Our goal is a crystal with a Fermi velocity of 8.02 ×10⁵ m/s, within 0.40 ×10⁵ m/s, chosen from 11 elemental crystals. The calculations use rVV10 in VASP, and we run them for one candidate at a time.

Earlier calculations give us the mean nearest-neighbour distance of every candidate. These values are collected in the following table.

```
candidate  structure  mean nearest-neighbour distance (Å)
Na               bcc                               3.5602
Li               fcc                               3.0268
Tc               fcc                               2.7605
Al               fcc                               2.8497
Pd               fcc                               2.8144
W                bcc                               2.7794
Ag               hcp                               2.9479
Cu               fcc                               2.5824
Fe               bcc                               2.4590
Ag               fcc                               2.9497
Ti            P6/mmm                               2.7073
```

Among elemental crystals, a larger mean nearest-neighbour distance mostly goes together with a higher Fermi velocity, as earlier results show. This gives us a useful hint for choosing the next candidate. The first candidate is Tc. Its Fermi velocity comes out as 6.50 ×10⁵ m/s. Too low. So the next pick has a larger mean nearest-neighbour distance. Pd, with 2.8144 Å, gives 2.69 ×10⁵ m/s. Here the rule of thumb fails: Pd takes us away from the target. The mean nearest-neighbour distance is a useful guide, but not the only thing that counts. We go on to the next step. Since the value is too low, a crystal with a larger mean nearest-neighbour distance is chosen next. This is Li, with 3.0268 Å, and it gives 7.91 ×10⁵ m/s. This lies close enough to 8.02 ×10⁵ m/s, so the search ends with this crystal after three runs.